Determination of the biaxial strain in the (111) plane at which InTe (rock salt) attains a specified mean nearest-neighbour distance

At what biaxial strain in the (111) plane does the mean nearest-neighbour distance of InTe (rock salt) reach 3.1013 Å, within 0.0010 Å? Calculations with vdW-DF-C09 in SIESTA are used to answer this. The settings open to calculation are restricted to -3, -2, -1 and 0 %.

The search begins at 0 %, which gives 3.1122 Å.
The last value was too high, and stretching a crystal usually moves its atoms apart. Accordingly, -1 % is tried next and yields 3.1015 Å.
This falls within the tolerance of the target, so the search ends.